This part of the work searches over share of S replaced by Se for NaYS2 (R-3m) until its lattice parameter a matches 4.0920 Å to within 0.0100 Å, using SevenNet-0 calculations in SevenNet. Runs are only possible at 0, 33.3, 50, 83.3 and 100 %.

At 0 %, the starting point, the result is 3.9930 Å. A value that is too low from the very end of the range narrows things down to one side. Our next run therefore used 33.3 %, and it returned 4.0458 Å. From the last two points, a straight line hits the target at roughly 62 %. The closest setting on offer is 50 %, with a result of 4.0711 Å. Since the last step was in the right direction but too short, we pushed on to 83.3 %, which gives 4.1225 Å. Between the neighbouring settings 50 % and 83.3 % lies the target of 4.0920 Å, and neither result lands within the tolerance. The nearest is 50 % at 4.0711 Å. For reference, a straight line through both results hits 4.0920 Å at about 64 %.